### Volume per atom across crystals that contain samarium: finding a crystal with a set value

We are given 15 crystals that contain samarium and need one with a volume per atom of 24.2 Å³, to within 0.4 Å³. Candidates are calculated one by one using PBE in VASP. We start from the mean atomic mass, which is known for all candidates:

| candidate | structure | mean atomic mass (u) |
|---|---|---|
| SmCrSn3 | P6_3/mmc | 112 |
| Sm2Zn3Ni9 | C222 | 73 |
| Sm2FeGe3 | P6/mmm | 96 |
| SmCd2Fe9 | P4/mbm | 73 |
| Sm2Co6NiSi4 | R-3m | 63 |
| SmInFe5 | P6_3/mmc | 78 |
| Sm3GaCo3 | Cmcm | 100 |
| Sm5Ho3Fe2Au2 | F-43m | 146 |
| Sm2Fe3As4 | Ibam | 85 |
| Sm2Co3Ge | P6_3/mmc | 92 |
| SmPtSi3 | I4mm | 86 |
| SmCr4Si | Cmmm | 64 |
| SmMn2SiB | Cmcm | 60 |
| SmAl8Fe4 | I4/mmm | 45 |
| SmHoCo4P4 | P4/mmm | 67 |

Since earlier results for crystals that contain samarium show that a higher mean atomic mass mostly comes with a larger volume per atom, the mean atomic mass serves as a guide.

To start, we take Sm2Zn3Ni9, which gives 13.8 Å³.

Too low, then. Next is Sm5Ho3Fe2Au2, whose mean atomic mass of 146 u is higher, and it yields 24.8 Å³.

To bring the value down, SmCrSn3 is calculated (mean atomic mass 112 u, lower): 24.0 Å³.

Since this crystal meets the target, the search is complete after three runs.